**Setting the biaxial strain in the (0001) plane to match a wanted strain normal to the plane for GeSb2Te2Se2 (R-3m)**

The question here is at which biaxial strain in the (0001) plane the strain normal to the plane of GeSb2Te2Se2 (R-3m) reaches 1.7 %, within 0.3 %. We answer it with r2SCAN calculations in VASP. The settings available for a run are -3, -1.5, +1.5 and +3 %, and nothing in between.

The first run, at +3 %, gives −3.2 %. We know that a crystal that is stretched in a plane usually gets thinner across it. With the current value too low, the workflow steps to +1.5 % and obtains −1.5 %. A straight line through the last two runs reaches the target at about −1.3 %. The nearest available setting is −1.5 %, which gives 1.6 %. Since the value is within the tolerance, the workflow stops at this point.